Search over strain along [001] under uniaxial stress for a given mean nearest-neighbour distance of FeCoNi (P2/m)

The aim is to find the strain along [001] under uniaxial stress at which the mean nearest-neighbour distance of FeCoNi (P2/m) reaches 2.497 Å, to within 0.002 Å. This is answered with MACE-MPA-0 calculations in MACE. It should be borne in mind that the workflow permits runs at -1.6, -0.8, 0, +0.8 and +1.6 % alone.

Starting at 0 % yields 2.481 Å. The value so far is too low. Since stretching a crystal usually moves its atoms apart, the next setting lies on the side this indicates, and +0.8 % gives 2.493 Å. The step helped but fell short, and so +1.6 %, beyond it, is tried next. It gives 2.497 Å. With this the target of 2.497 Å is met to within tolerance, and no further runs are needed.